Target: a shortest interatomic distance of 1.839 Å for AlN (wurtzite), within 0.005 Å. The setting varied is isotropic strain, and each run is carried out with PBE in the unnamed plane-wave code. Only the settings -3.19, 0, +1.17 and +2.31 % are available for runs in this workflow.

The first run, at 0 %, gives 1.902 Å.
At this point the result is too high. It is known that stretching the lattice lengthens the bonds, so the search moves to -3.19 %, obtaining 1.841 Å.
This meets the target of 1.839 Å within the tolerance, which concludes the search.